Among 14 crystals of space group P3m1 that contain nitrogen, the task is to find one with a density of 4.75 g/cm³, within 0.30 g/cm³. The density is calculated with PET-MAD-S 1.6 in UPET, one candidate at a time. The following table gives the mean atomic mass of every candidate. These values are known beforehand.

<table>
<tr><th>candidate</th><th>mean atomic mass (u)</th></tr>
<tr><td>HfNbCN</td><td>74.35</td></tr>
<tr><td>Cr4Mo4CN7</td><td>43.87</td></tr>
<tr><td>ZrTa3Nb4N8</td><td>69.86</td></tr>
<tr><td>ZrHfVN3</td><td>60.45</td></tr>
<tr><td>YAlGa4N6</td><td>39.90</td></tr>
<tr><td>Ga2InAsN2</td><td>59.53</td></tr>
<tr><td>Y5GaN6</td><td>49.86</td></tr>
<tr><td>Y3ScIn4B4N12</td><td>40.93</td></tr>
<tr><td>YAl3B2N6</td><td>22.96</td></tr>
<tr><td>ScGa2BN4</td><td>31.41</td></tr>
<tr><td>Ti2MoCN2</td><td>38.62</td></tr>
<tr><td>AlIn5N6</td><td>57.09</td></tr>
<tr><td>ScAl2InN4</td><td>33.72</td></tr>
<tr><td>In6SbAs3N2</td><td>88.62</td></tr>
</table>

Among crystals of space group P3m1 that contain nitrogen, a higher mean atomic mass has mostly gone together with a higher density in earlier results, and the search uses this to choose the next candidate. The search begins with Ga2InAsN2. Its density is 6.09 g/cm³. That is too high. A candidate with a lower mean atomic mass is needed, so Y5GaN6 (49.86 u) comes next and gives 5.08 g/cm³. A linear estimate from the last two results places the target near a mean atomic mass of 46.70 u. The closest remaining candidate is Cr4Mo4CN7 (43.87 u), which gives 7.99 g/cm³. For Cr4Mo4CN7, the value moved away from the target rather than toward it. The mean atomic mass is therefore not all that counts, and the search goes on. Since the value is too high, the next choice is YAl3B2N6, with a lower mean atomic mass of 22.96 u. The result is 3.79 g/cm³. From the last two results, a straight line reaches the target at a mean atomic mass of roughly 27.74 u. The remaining candidate closest to this is ScGa2BN4, at 31.41 u, and it gives 4.80 g/cm³. That value is close enough to 4.75 g/cm³, so this crystal is the one sought, found after five runs.